## Finding the share of In replaced by Mg that gives LaInAg2 (Heusler) a wanted density

For LaInAg2 (Heusler), we look for the share of In replaced by Mg that brings the density to 7.7 g/cm³, within 0.1 g/cm³. Each setting is calculated with PBE, using the unnamed code. Only the following settings can be run: 0, 25, 50, 75 and 100 %.

At 75 % the result is 6.9 g/cm³. That is lower than wanted, but from one run the direction is unclear. A run at 25 % gives 7.8 g/cm³. This is within the tolerance, so the search stops here.